For CdSiGeSnO7 (P1), the biaxial strain in the (001) plane was sought at which the band gap equalled 1.94 eV to within 0.02 eV. The runs used PBE in GPAW. The set of settings at which runs could be made was restricted to -2, -1, 0, +1 and +2 %.

The first run, at 0 %, gave 2.12 eV. The result was too high. With only one point, the direction was unknown, so +1 % was tried next, and it gave 2.03 eV. The last two runs, joined by a straight line, pointed to about +2.0 %. At +2 %, the closest available setting, the result was 1.94 eV. This value was accepted as within the tolerance, which ended the search.